## Matching a target minimum direct gap within a set of crystals that contain silicon

We sought, among 9 crystals that contain silicon, one with a minimum direct gap of 6.3 eV, within 0.1 eV. The minimum direct gap was calculated for one candidate at a time, using HSE06 in VASP 6.6.1. All calculations were performed on structures relaxed beforehand with PBE.

Each candidate's mean atomic mass, known in advance, appears in the table below.

| candidate | structure | mean atomic mass (u) |
|---|---|---|
| HfSi3O8 | C2 | 32.56 |
| HfSi2GeN4O2 | P1 | 39.53 |
| Si2GeN4 | P2_1/m | 26.40 |
| SiCO4 | P-6m2 | 17.35 |
| SnSiO4 | Cc | 35.13 |
| HfSiO4 | Cmmm | 45.10 |
| Si3N4 | Fd-3m | 20.04 |
| Si4SN4O | Cm | 21.64 |
| CaGaSiH | P3m1 | 34.72 |

For crystals that contain silicon, earlier results indicate that the minimum direct gap is mostly smaller where the mean atomic mass is higher. This served as a guide in the search.

1. For SiCO4, the first candidate, the calculated minimum direct gap is 7.4 eV.
2. Being too high, the value calls for a higher mean atomic mass. For Si2GeN4, with 26.40 u, the result is 5.1 eV.
3. From the last two results, a straight line meets the target at a mean atomic mass of roughly 21.68 u. Among those left, Si4SN4O is nearest with 21.64 u, and its result is 6.3 eV.

No other candidates were needed, because this crystal meets the target of 6.3 eV within the tolerance.